We search 11 crystals of space group C2/m for one with a Debye temperature of 151 K, give or take 20 K, running MACE-MPA-0 in MACE for one candidate at a time.

Earlier calculations give the volume per atom for each candidate, listed in the table below.

```
candidate,volume per atom (Å³)
TaNbRe2,16.284
Zn3CoF8,12.303
ScZnAu6,17.797
Y2ScCu3O6,14.943
K4AgAuBi2,36.413
ZrTaCo4Si4,12.973
WGeSn,17.214
CoCu5,11.828
ZrHf3N4,11.798
ZrHfTi4N6,10.464
Y3Sc2AlN6,12.779
```

Within crystals of space group C2/m, earlier results show that a larger volume per atom mostly means a lower Debye temperature. The search relies on this rule for these crystals only.

Starting candidate K4AgAuBi2. Result: 130 K. Since the value is too low, we try ScZnAu6, which has a smaller volume per atom (17.797 Å³). Result: 140 K. This crystal fits 151 K, so the search closes after two runs.